Matching a wanted elastic constant C44 among crystals of three elements

Among 12 crystals of three elements, we search for one with an elastic constant C44 of 40.9 GPa, within 5.0 GPa, calculating each candidate in turn with PBE in VASP. The following table collects the volume per atom of each candidate, as known from earlier calculations.

| candidate | volume per atom (Å³) |
|---|---|
| Al2AsN (P3m1) | 16.3 |
| CsRbCl2 (P4/mmm) | 34.6 |
| AlGa2N3 (P-3m1) | 9.3 |
| SrInN (P4_2/mmc) | 22.7 |
| YScN2 (P4/nmm) | 13.2 |
| KSrBr3 (P4/mbm) | 40.0 |
| NbSiC2 (P3m1) | 12.4 |
| Hf3BC2 (I4/mmm) | 13.0 |
| ZrSi5C6 (P31m) | 11.3 |
| CdHg2S3 (P3m1) | 26.7 |
| TiWN (P3m1) | 12.3 |
| KHgCl3 (cubic perovskite) | 30.4 |

Earlier data on crystals of three elements suggest that the volume per atom and the elastic constant C44 move apart: a larger volume per atom mostly comes with a lower elastic constant C44. The choice of candidates follows this. For KSrBr3, the first candidate, the calculation returns 5.9 GPa. Too low. We turn to CsRbCl2, whose volume per atom is smaller at 34.6 Å³, and obtain 4.4 GPa. CsRbCl2 goes the wrong way, which shows that the volume per atom alone does not decide the outcome. We carry on. To raise the value, we try CdHg2S3, with a volume per atom of 26.7 Å³, which is smaller. It returns 13.7 GPa. That is too low, so we pick a crystal with a smaller volume per atom: SrInN, with 22.7 Å³. It gives 24.2 GPa. A linear estimate places the target at a volume per atom of about 16.3 Å³. The candidate nearest to that is Al2AsN, at 16.3 Å³, and it gives 43.9 GPa. This crystal fits the target, and the search finishes after five runs.